**Worked example: finding the biaxial strain in the (001) plane at which VPtSiGe (Pm) reaches a chosen volume per atom**

Here is a search problem. For VPtSiGe (Pm), at which biaxial strain in the (001) plane does the volume per atom come to 15.3 Å³ within 0.1 Å³? The runs use PBEsol in VASP. For this exercise, a calculation can be done at -3, -1.5, 0, +1.5 and +3 %, but not in between or beyond these values.

The first run, at 0 %, gives 14.8 Å³.

The value so far is too low. Since stretching a crystal usually gives it more volume, the next setting should be +3 %. It gives 15.3 Å³. So +3 % is our answer, with 15.3 Å³. We reached it in two runs.